Volume per atom of AlInAsP (P3m1) as a function of biaxial strain in the (0001) plane

At which biaxial strain in the (0001) plane does the volume per atom of AlInAsP (P3m1) reach 24.73 Å³, within 0.04 Å³? We answer this with AM05 calculations in VASP. Calculations are available only at -0.75, 0, +0.75 and +1.5 %.

Starting at +0.75 % gives 24.48 Å³. The value is too low. Since stretching a crystal usually gives it more volume, the next setting is +1.5 %, which gives 24.75 Å³. This is within tolerance of the target, and no further runs are needed.